Our target is a band gap of 1.169 eV for GaAs (zinc blende), with a tolerance of 0.020 eV. The quantity to vary is the shear strain between [110] and [001]. Calculations are done with HSE06@PBE in GPAW. Before these calculations, all structures had been relaxed with PBEsol. Only the settings 0, +1.5, +3 and +4.5 % are available for the calculations.

Start with a run at 0 %. This gives 1.264 eV.

The first setting lies at the end of the range. Its value is too high. So the search continues on the one side that is left, with +1.5 %. This gives 1.198 eV.

The direction is correct. The step was too small, so we try +3 %. This gives 1.117 eV.

No available setting meets the tolerance. The target 1.169 eV falls between the results for +1.5 % and +3 %, which are neighbours. We report +1.5 % as the closest, giving 1.198 eV. Linear interpolation puts the target near +2.0 %.